Selecting from crystals that contain aluminium by band gap

Among 12 crystals that contain aluminium, a crystal with a band gap of 1.95 eV, within 0.10 eV, is sought. The candidates are calculated individually with r2SCAN+D4 in the unnamed plane-wave code.

The table below lists the mean nearest-neighbour distance of each candidate, taken from previous calculations.

<table>
<tr><th>candidate</th><th>structure</th><th>mean nearest-neighbour distance (Å)</th></tr>
<tr><td>NaAl3Ag2O6</td><td>C2/m</td><td>2.061</td></tr>
<tr><td>AlGaCu2S4</td><td>I-4</td><td>2.270</td></tr>
<tr><td>AlP</td><td>wurtzite</td><td>2.363</td></tr>
<tr><td>La2AlInO6</td><td>R-3</td><td>2.030</td></tr>
<tr><td>Al4SbAs2P</td><td>R3m</td><td>2.446</td></tr>
<tr><td>Al3GaAs2P2</td><td>P-1</td><td>2.359</td></tr>
<tr><td>AlB3N4</td><td>Imm2</td><td>1.495</td></tr>
<tr><td>Al3InSe4</td><td>P1</td><td>2.458</td></tr>
<tr><td>InAlN2</td><td>Cm</td><td>1.953</td></tr>
<tr><td>AlGa3As2P2</td><td>Cm</td><td>2.378</td></tr>
<tr><td>Al4AsP3</td><td>Amm2</td><td>2.375</td></tr>
<tr><td>GaAlN2</td><td>P3m1</td><td>1.901</td></tr>
</table>

Among crystals that contain aluminium, a larger mean nearest-neighbour distance has in earlier results mostly gone together with a smaller band gap. The search makes use of this tendency.

La2AlInO6 is calculated first. Its band gap is 4.98 eV. The last value being too high, Al3InSe4 follows, with a larger mean nearest-neighbour distance of 2.458 Å. It returns 1.65 eV. The straight line through the two most recent results reaches the target near a mean nearest-neighbour distance of 2.419 Å. Al4SbAs2P, with 2.446 Å, is the closest candidate left. Its result is 0.72 eV. Against expectation, Al4SbAs2P gives a value further from the target. Mean nearest-neighbour distance evidently does not decide the outcome alone, and the search proceeds. Since the value falls short of the target, the next candidate has a smaller mean nearest-neighbour distance. This is NaAl3Ag2O6 (2.061 Å), which yields 1.96 eV. With this result inside the tolerance, the crystal is identified and the search stops.